### Target electron affinity of Si (diamond) via control of thickness of a hydrogen-capped film with (001) faces

The question is at which thickness of a hydrogen-capped film with (001) faces the electron affinity of Si (diamond) equals 3.43 eV, to within 0.02 eV. It is answered by HSE06 calculations carried out in Quantum ESPRESSO. The geometries are those obtained from an earlier relaxation with PBEsol. Runs are available only at the following settings: 5.4, 6.8, 8.2 and 9.5 Å.

The first run is made at 9.5 Å and gives 3.57 eV. First run: boundary setting, value too high. Consequently only one direction is open. The next run, with 6.8 Å, returns 3.36 eV.

Since the results at 6.8 Å and 9.5 Å bracket the target, 8.2 Å is chosen next. Result: 3.42 eV. The tolerance is met. No further runs are made.

Each run described above appears below, ordered by time of execution.

| thickness (Å) | electron affinity (eV) |
|---|---|
| 9.5 | 3.57 |
| 6.8 | 3.36 |
| 8.2 | 3.42 |